The aim is a crystal among 13 films that contain zinc whose surface energy is 0.21 J/m², within 0.04 J/m². The surface energy is obtained with PBEsol in the unnamed plane-wave code for one candidate after another.

Below is the mean nearest-neighbour distance of each candidate, taken from earlier calculations.

```
candidate,crystal structure,film,mean nearest-neighbour distance (Å)
ZnCdHg4Se6(010),Cm,12.8 Å,2.5396
Zn4CdS5(11-20),R3m,7.7 Å,2.2885
ZnAl4As4Se(11-20),R3m,4.0 Å,2.3814
Zn5Te2Se2S(11-20),R3m,8.1 Å,2.4175
ZnSnSbAs(11-20),R3m,10.6 Å,2.5469
MgZnCuO3(11-20),P3m1,6.4 Å,1.8766
Zn4CdTeSe4(010),Imm2,6.2 Å,2.4533
MgZn2N2(10-11),P-3m1,7.7 Å,2.0659
MgZn4S5(100),Imm2,7.6 Å,2.2801
ZnBe2CdTe3Se(010),Cm,4.1 Å,2.3335
Mg4ZnO5(100),C2/m,17.2 Å,2.0251
Zn2Cd2SeS3(11-20),R3m,8.0 Å,2.3639
Mg5Zn2O7(100),C2/m,9.4 Å,2.0393
```

Among films that contain zinc, a larger mean nearest-neighbour distance has mostly gone with a lower surface energy in earlier results. The search uses this to pick the next candidate.

Zn4CdS5(11-20) comes first and gives a surface energy of 0.46 J/m². The result exceeds the target. ZnBe2CdTe3Se(010), whose mean nearest-neighbour distance is larger at 2.3335 Å, follows and gives 0.30 J/m². By a straight line through the two latest results, the target lies near a mean nearest-neighbour distance of 2.3588 Å. The nearest remaining candidate is Zn2Cd2SeS3(11-20), with 2.3639 Å, which gives 0.40 J/m². Against expectation, Zn2Cd2SeS3(11-20) gives a value further from the target. The mean nearest-neighbour distance is not the whole story, and further candidates follow. Since the value is above the target, Zn5Te2Se2S(11-20) is chosen for its larger mean nearest-neighbour distance of 2.4175 Å. Its result is 0.30 J/m². Linear estimation places the target at a mean nearest-neighbour distance near 2.4657 Å. Among the candidates left, Zn4CdTeSe4(010) lies nearest, at 2.4533 Å, and its result is 0.40 J/m². Zn4CdTeSe4(010) goes against the rule of thumb and moves away from the target. Other factors than the mean nearest-neighbour distance play a part, and the search goes on. Since the value is above the target, ZnCdHg4Se6(010) is chosen for its larger mean nearest-neighbour distance of 2.5396 Å. Its result is 0.20 J/m². This crystal satisfies the target, and no further candidates are needed.